The task is to set the shear strain between [0001] and [1-100] so that the band gap of Rb2SI3Br3 (R3m) is 1.401 eV, give or take 0.004 eV. We use GLLB-SC calculations in GPAW. Before these calculations, the structures had been relaxed with a different method, PBEsol. The runs are limited to 0, +1.5, +3 and +4.5 %.

At 0 %, the first run gives 1.444 eV.

The search started at one end of the range, and the result was too high. That leaves only the settings on one side. I chose +3 % for the next run. The result was 1.403 eV. So the target of 1.401 eV is met within the tolerance. It took two runs.